**Adjusting the biaxial strain in its plane to reach a set electron affinity in GaTe (single layer)**

At which biaxial strain in its plane does the electron affinity of GaTe (single layer) come to 3.79 eV, within 0.01 eV? This was determined from r2SCAN+rVV10 calculations performed in VASP. Prior to these calculations, all structures were relaxed with r2SCAN. Runs are available at -2, -1, 0, +1 and +2 % and at no other settings.

At 0 %, the initial run gave a value of 3.74 eV. The result lies below the target. To establish the trend, a second point was calculated at -2 %, giving 3.67 eV. A linear estimate based on the last two runs places the target near +1.4 %. We therefore calculated at +1 %, the closest available setting, and obtained 3.79 eV. With this value inside the tolerance, the search was concluded.

A complete record of these runs, given in the order in which they were performed, appears in the table below.

| strain (%) | electron affinity (eV) |
|---|---|
| 0 | 3.74 |
| -2 | 3.67 |
| 1 | 3.79 |